**Search over share of In replaced by Al for a wanted volume per atom of InN (zinc blende)**

The volume per atom of InN (zinc blende) is to reach 15.981 Å³ within 0.300 Å³. The share of In replaced by Al needed is found by calculations with PBE in VASP. Calculations can be run at 0, 25, 50, 75 and 100 % and at no other settings.

At 100 %: 10.656 Å³. Since the first run, at an extreme setting, fell short, the remaining candidates all lie on one side. 75 % gives 11.836 Å³. Correct direction but too small a step. Run at 25 % gives 14.526 Å³. Moving further the same way, to 0 %, gives 16.115 Å³. That matches 15.981 Å³ within tolerance, and the search stops here, after four runs. Exactly 15.981 Å³ lies at about 2.1 %, interpolated between runs.